The aim is to find the biaxial strain in the (001) plane at which Ta2VC3 (I4/mmm) has a density of 11.96 g/cm³ within 0.02 g/cm³, using PBEsol calculations in VASP. Runs are available only at -0.75, 0, +0.75 and +1.5 %.

A first calculation at +1.5 % yields 11.68 g/cm³.
The result so far is too low. Since stretching a crystal usually lowers its density, the next run uses +0.75 %, which gives 11.82 g/cm³.
A linear estimate from the last two runs puts the target near 0.00 %. The closest setting available is 0 %, and it yields 11.96 g/cm³.
The result matches the target of 11.96 g/cm³ within the tolerance, so the search stops after three runs.